Finding a target minimum direct gap among crystals of two elements

Our goal is a minimum direct gap of 0.5 eV, within 0.1 eV, among 15 crystals of two elements. We compute the minimum direct gap of one candidate after another with PBE in Elk. Before these calculations, we relax the crystal structures with PBEsol. The table lists the mean atomic mass of each candidate, which we already know.

\begin{tabular}{lr}
\hline
candidate & mean atomic mass (u) \\
\hline
CdS (wurtzite) & 72.2 \\
Rb2O (antifluorite) & 62.3 \\
BSb (zinc blende) & 66.3 \\
CdSe (zinc blende) & 95.7 \\
ZnS (wurtzite) & 48.7 \\
AlAs (zinc blende) & 51.0 \\
Li3P (Fm-3m) & 12.9 \\
CdTe (P6\_222) & 120.0 \\
AgI (wurtzite) & 117.4 \\
Li2Te (antifluorite) & 47.2 \\
LiCl (rock salt) & 21.2 \\
MgTe (rock salt) & 76.0 \\
RuSe2 (Pnnm) & 86.3 \\
In2Te5 (I4/m) & 123.9 \\
ZnTe (P6\_422) & 96.5 \\
\hline
\end{tabular}

Earlier results for crystals of two elements show that those with a higher mean atomic mass mostly have a smaller minimum direct gap. We use this to guide the choice. Our first choice, Rb2O, yields 2.3 eV. The value is too high. Next comes ZnTe, whose mean atomic mass of 96.5 u is higher, and it gives 0.5 eV. With this crystal the search is complete after two runs, since it is the one we are looking for.